Tuning the density of Cd5Te4Se (I-4) by share of Cd replaced by Hg

This section describes a search for the share of Cd replaced by Hg that brings the density of Cd5Te4Se (I-4) to 6.075 g/cm³, with a tolerance of 0.100 g/cm³. All runs use r2SCAN in VASP. Runs are possible at the following settings only: 0, 20, 60, 80 and 100 %.

The initial setting is 60 %, for which the calculation gives 6.890 g/cm³. This value is above the target. Since the direction of the required change cannot be inferred from a single run, a second run is made at 20 %, which gives 6.057 g/cm³. The search therefore ends, the target of 6.075 g/cm³ having been reached within the tolerance after two runs.